**Which of the crystals of space group P1 that contain sulfur has the wanted density**

Which of the 9 crystals of space group P1 that contain sulfur has a density of 5.9 g/cm³, within 0.1 g/cm³? We calculate the density of one candidate after another with LDA in CP2K. What we know beforehand is the mean atomic mass of every candidate, listed here:

```
candidate	mean atomic mass (u)
Al3Ga5Te2Se2S4	61
Al3GaTeSeS2	53
GaIn3Te3S	104
GaAg2BSeS3	59
GeSeS	61
SnSeS	77
Ga2In6Te6SeS	107
Si2Se3S	54
AlGa3TeSeS2	63
```

To decide which candidate to try, we rely on earlier results for crystals of space group P1 that contain sulfur, in which those with a higher mean atomic mass mostly also have a higher density.

Beginning with Al3Ga5Te2Se2S4, we find a density of 4.1 g/cm³. As this falls short, the next choice is SnSeS, whose mean atomic mass of 77 u is higher, and its result is 5.5 g/cm³. That is too low, so the next candidate should have a higher mean atomic mass: GaIn3Te3S, with 104 u, which gives 6.7 g/cm³. After three runs, the search stops without finding the crystal it was meant to find. The rule behind the search and the values obtained so far place the wanted mean atomic mass between 77 u and 104 u, but no remaining candidate has a mean atomic mass in that range. Of the crystals computed, SnSeS came closest, with 5.5 g/cm³.